Search across 13 films with (010) faces. Target minimum direct gap: 1.54 eV ± 0.05 eV. Each candidate is run with PBE in the unnamed code. Mean nearest-neighbour distance of the candidates, from earlier calculations:

| candidate | crystal structure | film | mean nearest-neighbour distance (Å) |
|---|---|---|---|
| Si3Ge3Sn2C2(010) | Cm | 3.8 Å | 2.05 |
| ScAlIn2N4(010) | Cm | 3.4 Å | 1.92 |
| Ga4SbAs2P(010) | Cm | 10.3 Å | 2.45 |
| Cd5Se2S3(010) | Cm | 4.3 Å | 2.51 |
| Al2Ga2InAs2P3(010) | Cm | 6.0 Å | 2.41 |
| K2Au2GeSe4(010) | Fddd | 10.5 Å | 2.62 |
| Ge2Sb2Te5(010) | Cm | 12.2 Å | 2.80 |
| SiGeN2O(010) | Cm | 7.5 Å | 1.70 |
| Ag2S(010) | Cmcm | 14.8 Å | 2.43 |
| Ga2InAs3(010) | Imm2 | 6.2 Å | 2.51 |
| Cs6InAs3(010) | P2_1/m | 6.5 Å | 3.14 |
| K6Au6Ge3Te4Se8(010) | – | 10 Å, Te at the surface | 2.66 |
| HfO2(010) | P2_1/c | 5.2 Å | 1.98 |

Earlier results for films with (010) faces show that a larger mean nearest-neighbour distance mostly comes with a smaller minimum direct gap. This guides the choice of candidate.

1. Starting with K6Au6Ge3Te4Se8(010), the minimum direct gap comes out as 1.34 eV.
2. The result is below target, so Ga2InAs3(010), with a smaller mean nearest-neighbour distance of 2.51 Å, is next. It gives 0.99 eV.
3. Ga2InAs3(010) breaks the rule of thumb. Other factors besides mean nearest-neighbour distance matter here. Result too low. Next candidate Si3Ge3Sn2C2(010), mean nearest-neighbour distance 2.05 Å, smaller than before. Result 1.11 eV.
4. Result too low. Next candidate SiGeN2O(010), mean nearest-neighbour distance 1.70 Å, smaller than before. Result 1.58 eV.

The result is close enough to 1.54 eV, so this crystal is the one. Search finished.